Which of 12 films with (001) faces has an ionisation energy of 6.297 eV, to within 0.100 eV? To answer this, candidates are calculated one after another with r2SCAN in GPAW 26.7.0.

The band gap of each candidate is known from earlier calculations and is listed below.

| candidate | crystal structure | film | band gap (eV) |
|---|---|---|---|
| MgInBr3(001) | Pnma | 7.6 Å | 3.5 |
| BaCl2(001) | Pnma | 18.7 Å | 5.7 |
| ZrO2(001) | P2_1/c | 7.8 Å | 4.3 |
| Pb4TeSe2S(001) | C2/m | 14.2 Å | 1.4 |
| Si3Sn(001) | Cmcm | 4.0 Å, H-capped | 2.3 |
| SiGeO4(001) | P2_1 | 21.1 Å | 3.6 |
| CsClO4(001) | F-43m | 12.1 Å | 6.3 |
| Si(001) | diamond | 4.1 Å, H-capped | 2.5 |
| HfO2(001) | Pnma | 13.0 Å | 4.2 |
| RbCl(001) | rock salt | 10.0 Å | 5.5 |
| RbBSe3(001) | P2_1/c | 11.9 Å | 1.9 |
| CsI(001) | rock salt | 7.8 Å | 4.6 |

Since earlier results for films with (001) faces show a higher ionisation energy mostly where the band gap is larger, the candidates are chosen with this in view. For ZrO2(001), the first candidate, the ionisation energy comes out as 7.425 eV. The value is above the target. A smaller band gap is therefore sought, and Si(001) (2.5 eV) is calculated next, giving 5.851 eV. The last two results, joined by a straight line, point to a band gap of about 3.0 eV. Calculation for the nearest remaining candidate, MgInBr3(001) with 3.5 eV, returns 6.354 eV. Accordingly, this is the crystal sought, and the search is concluded.